## A target effective electron mass among crystals of space group Cm

Among 9 crystals of space group Cm, which has an effective electron mass of 0.07 mₑ? We accept a deviation of 0.01 mₑ. The effective electron mass comes from PBE+D3(BJ) calculations in VASP, one candidate at a time. Before these calculations, each structure was relaxed with PBEsol. The minimum direct gap of every candidate is known from earlier calculations. The table lists them.

| candidate | minimum direct gap (eV) |
|---|---|
| MgZnO2 | 2.0 |
| CdSn5O6 | 0.9 |
| MgCd2HgTe4 | 0.8 |
| Ca5CdO6 | 2.5 |
| Al2GaSb2As | 0.4 |
| RbGeI2Br | 0.8 |
| Na3Cu5O4 | 0.9 |
| AlIn2Sb2P | 0.3 |
| AlGaInN3 | 1.3 |

For crystals of space group Cm, earlier results show that a larger minimum direct gap mostly goes with a larger effective electron mass. This guides the choice.

1. MgZnO2 is tried first. Its effective electron mass is 0.27 mₑ.
2. Since the value is too high, the next candidate has a smaller minimum direct gap. That is AlGaInN3, with 1.3 eV. Its result is 0.16 mₑ.
3. The result exceeds the target, so a smaller minimum direct gap is needed. CdSn5O6 has 0.9 eV and gives 0.27 mₑ.
4. The result for CdSn5O6 moved away from the target, against the rule of thumb. So minimum direct gap is not all that counts. The search goes on. Since the value is too high, the next candidate has a smaller minimum direct gap. That is Al2GaSb2As, with 0.4 eV. Its result is 0.07 mₑ.

So this crystal is the one. The search took four runs.